For CdCu2SiSe2S2 (Fmm2), we search for the pressure that yields a lattice parameter a of 7.924 Å within 0.003 Å, running SevenNet-l3i5 calculations in SevenNet. Only the settings 0, 0.5, 1 and 2 GPa enter the calculations, so the answer must come from among them.

We begin at 0 GPa and obtain 7.940 Å.

The value so far is too high. Since pressure usually shortens the lattice parameters, the search moves to 1 GPa, which gives 7.905 Å.

From the last two runs, a linear estimate gives about 0.46 GPa. The nearest setting we can use is 0.5 GPa, which yields 7.922 Å.

The value now falls within the tolerance, which ends the search after three runs.

The runs discussed above appear in order in the following table.

| pressure (GPa) | a (Å) |
|---|---|
| 0 | 7.940 |
| 1 | 7.905 |
| 0.5 | 7.922 |